### Share of S replaced by Se as a control parameter for the band gap of ZrS2 (CdI2 type)

Calculations with HSEsol in the unnamed plane-wave code are used to locate the share of S replaced by Se at which ZrS2 (CdI2 type) has a band gap of 1.125 eV, within 0.040 eV. Structural relaxation preceded these calculations and was performed with r2SCAN+D3(BJ). Calculations are available only at 0, 25, 50, 75 and 100 %.

The first run, at 50 %, gives 1.241 eV. The result lies above the target. To find out which way to move, a second run is made at 100 %, giving 0.881 eV. A straight line through the last two runs reaches the target at about 66 %. The nearest available setting is 75 %, which gives 1.035 eV. The neighbouring settings 50 % and 75 % give results on either side of 1.125 eV, both outside the tolerance. No setting in the search satisfies it. The best available is 75 %, with 1.035 eV, while a linear estimate puts the target at about 64 %.